### Searching crystals that contain tin for a chosen Fermi velocity

In this example we search 10 crystals that contain tin for one with a Fermi velocity of 10.4 ×10⁵ m/s, within 0.3 ×10⁵ m/s. Each candidate's Fermi velocity is calculated in turn with r2SCAN in the unnamed code. Before these calculations, the crystal structures were relaxed with a different method, PBEsol. The mean atomic mass is already known for all the candidates. It is listed below.

| candidate | mean atomic mass (u) |
|---|---|
| InAgSn (Amm2) | 114 |
| SiGeSn2 (R3m) | 85 |
| CoCuSn2 (P-3m1) | 90 |
| VCo2Sn (Heusler) | 72 |
| CdSnSb2 (R3m) | 119 |
| ZnSnTe2 (Cm) | 110 |
| SnSb (I-4m2) | 120 |
| Ti3Sn (Fm-3m) | 66 |
| CoRu2Sn (Heusler) | 95 |
| MnNi2Sn (Heusler) | 73 |

Earlier results for crystals that contain tin show that those with a higher mean atomic mass mostly have a higher Fermi velocity. We use this to guide our choice. The first candidate is CdSnSb2. Its Fermi velocity comes out as 4.5 ×10⁵ m/s. The result is below the target, so the next candidate should have a higher mean atomic mass. We choose SnSb, with 120 u, and get 10.5 ×10⁵ m/s. The result is near enough to 10.4 ×10⁵ m/s, and this crystal is the one we wanted.